**Selecting from crystals of three elements by their band gap**

Using r2SCAN in the unnamed plane-wave code, we calculate the band gap of 9 crystals of three elements one at a time until one comes to 1.149 eV, within 0.200 eV.

The following table summarises what earlier calculations tell us about the mean nearest-neighbour distance of each candidate.

| candidate | structure | mean nearest-neighbour distance (Å) |
|---|---|---|
| Na3V6N11 | P4bm | 1.91 |
| GaAl3N4 | Amm2 | 1.88 |
| Ca2Cl3F | Pmn2_1 | 2.55 |
| Ca3BN3 | P4/mmm | 1.90 |
| Li4Mg3Bi | Im-3m | 2.98 |
| NbAl2Ru | I-4m2 | 2.76 |
| ZrSi3O8 | P2/m | 1.81 |
| Ti2PtRh | P4/mmm | 2.71 |
| YSc2N3 | Immm | 2.27 |

To choose the next candidate, we rely on a trend seen in earlier results for crystals of three elements: a larger mean nearest-neighbour distance mostly comes with a smaller band gap. The first candidate is ZrSi3O8, and its band gap comes out as 1.752 eV. Too high, so we move to a larger mean nearest-neighbour distance and try Na3V6N11 (1.91 Å). Its result is 1.022 eV. With this result inside the tolerance, the search has found its crystal after two runs.